# Finding the biaxial strain in the (010) plane that gives Ge2BiSbTe5 (Cm) the mean nearest-neighbour distance we want

Which biaxial strain in the (010) plane gives Ge2BiSbTe5 (Cm) a mean nearest-neighbour distance of 2.846 Å, to within 0.001 Å? We find out by calculating with PBE in the unnamed code. Here the calculations cover 0, +1, +2 and +3 % and no other settings.

At +3 %, our first calculation gives 2.842 Å.

Starting at an end of the range, we get a value that is too low. That leaves one direction to search in. +1 % comes next and gives 2.850 Å.

A straight line through our last two results says about +2.0 %. We pick +2 %, the setting nearest to it, and get 2.846 Å.

This one lands close enough to 2.846 Å, inside the tolerance, and the search ends.